Progress on adjusting biaxial strain in the (10-10) plane to bring the minimum direct gap of Ga2O3 (R-3c) to a target value

For Ga2O3 (R-3c), the task is to tune the biaxial strain in the (10-10) plane until the minimum direct gap is 6.249 eV, within 0.010 eV. Each setting is calculated with HISS in the unnamed code. We did not relax the structures with the same method. They had been relaxed with r2SCAN before these calculations. Only the settings -3.6, -2.4, -1.2 and 0 % are available for runs.

The search begins at 0 %, with a result of 6.056 eV.
The first run already used the setting at the end of the range, and its value came out too low. Only settings on one side remain, so the next run used -1.2 %, which gave 6.190 eV.
The change went the right way but fell short. Moving on to -3.6 % gives 6.280 eV.
From a linear estimate through the last two points, the target lies near -2.8 %. We ran the closest available setting, -2.4 %, and obtained 6.254 eV.
This result is inside the tolerance, so the search is complete.